The search covers 9 crystals that contain yttrium, looking for an elastic constant C11 of 112 GPa within 9 GPa, and each candidate is calculated individually with PET-OMat-S in UPET.

Here are the values of mean nearest-neighbour distance for the candidates, all from earlier calculations:

| candidate | mean nearest-neighbour distance (Å) |
|---|---|
| GdYP2 (R-3m) | 2.8500 |
| YPtBi (half-Heusler) | 2.9213 |
| YNbC2 (R-3m) | 2.3252 |
| YSc3In3N7 (I4mm) | 2.2736 |
| RbYMo2O6 (P4/mmm) | 2.1670 |
| Y2GaN3 (I4/mmm) | 2.1956 |
| YAlN2 (P-6m2) | 2.1615 |
| YMgAuPb (F-43m) | 3.1324 |
| GdYSb2 (R-3m) | 3.1161 |

For crystals that contain yttrium, earlier results show that the elastic constant C11 is mostly lower where the mean nearest-neighbour distance is larger, so the search follows that trend. First up is GdYP2, with a result of 144 GPa. Being too high, this calls for a candidate with a mean nearest-neighbour distance that is larger. YPtBi, at 2.9213 Å, gives 131 GPa. Following a linear estimate based on the last two results, a mean nearest-neighbour distance near 3.0255 Å should hit the target. Among the candidates left, GdYSb2 (3.1161 Å) is nearest and gives 94 GPa. Unfortunately this one ends without a hit. Every result so far, read together with the rule that steered the search, points to a mean nearest-neighbour distance between 2.9213 Å and 3.1161 Å, and none of the candidates we haven't tried yet lies in that range. For the record, GdYSb2 came closest to 112 GPa with 94 GPa.